**Finding a target bulk modulus among crystals that contain potassium**

The question was which of 13 crystals that contain potassium comes to a bulk modulus of 164.4 GPa, within 6.0 GPa. I calculated the bulk modulus one candidate at a time with r2SCAN in the unnamed code.

Earlier calculations give the formation energy for every candidate, and I have collected these in the following table.

| candidate | formation energy (eV/atom) |
|---|---|
| KAg2Cl3 (Immm) | -1.148 |
| KLaSn2O6 (Pmm2) | -2.370 |
| KTaO3 (cubic perovskite) | -2.926 |
| K4CdAsP (R3m) | -0.513 |
| CsKPdBr4 (Pmmm) | -1.471 |
| KGeSb (P6_3mc) | -0.332 |
| K4I3Cl (Im-3m) | -1.837 |
| K2GeSnSb2 (P3m1) | -0.369 |
| K4TaSbO6 (P3) | -2.039 |
| Rb2KNb3O9 (P3m1) | -2.725 |
| KLaZr2O6 (Fm-3m) | -3.380 |
| K3NaS2O8 (P-3m1) | -2.037 |
| K2ICl (P4/mmm) | -1.977 |

For crystals that contain potassium, earlier results show the formation energy and bulk modulus mostly move in opposite directions: where the formation energy is higher, the bulk modulus is mostly lower. That guided the choice.

For KLaZr2O6, the first one I calculated, the result was 172.0 GPa. That is too high, so next I took a crystal with a higher formation energy: KTaO3, whose formation energy is -2.926 eV/atom. It gave 209.3 GPa. Contrary to the rule of thumb, KTaO3 took the value further from the target, which shows that the formation energy does not decide everything. The search went on nonetheless. Since the result was above the target, I moved to KLaSn2O6, with a higher formation energy of -2.370 eV/atom, and got 167.9 GPa. That matches 164.4 GPa, so this crystal is the one the search was after.